## Among crystals of space group P3m1: a crystal with a specified effective electron mass

Calculations with MS2 in GPAW are run on one candidate at a time to find which of 12 crystals of space group P3m1 has an effective electron mass of 0.097 mₑ, within 0.010 mₑ.

Below is the minimum direct gap of each candidate, taken from earlier calculations.

| candidate | minimum direct gap (eV) |
|---|---|
| Al3AsP2 | 2.88 |
| Al2SbAs | 0.91 |
| MgBeSe2 | 3.37 |
| InBN2 | 0.84 |
| Mg3Te2Se | 2.54 |
| InAlSb2 | 0.81 |
| AlIn2AsP2 | 1.09 |
| AlInP2 | 2.06 |
| MgCdSe2 | 1.80 |
| AlGa2AsP2 | 1.81 |
| SrGaSiH | 1.52 |
| Al3As2P | 2.84 |

The choice is guided by earlier results for crystals of space group P3m1: where the minimum direct gap is larger, the effective electron mass is mostly larger too. The search starts with InBN2, which gives 0.173 mₑ. That is too high. The next candidate has a smaller minimum direct gap: InAlSb2 (0.81 eV), which gives 0.105 mₑ. This crystal is the one sought, and the search ends.